We determine the biaxial strain in the (001) plane for which the in-plane stress of AlGa2As3 (Imm2) equals 0.76 GPa within 0.20 GPa, and we do so by running r2SCAN calculations in the unnamed plane-wave code. Only the settings -1.5, -0.75, +0.75 and +1.5 % are open to us for calculations.

At −0.75 %, our first run yields −0.95 GPa. So far the result is too low. We know that more stretching needs more tensile stress. This points to +0.75 %, which yields 0.90 GPa. The search stops here, with two runs in total, because this value matches 0.76 GPa closely enough.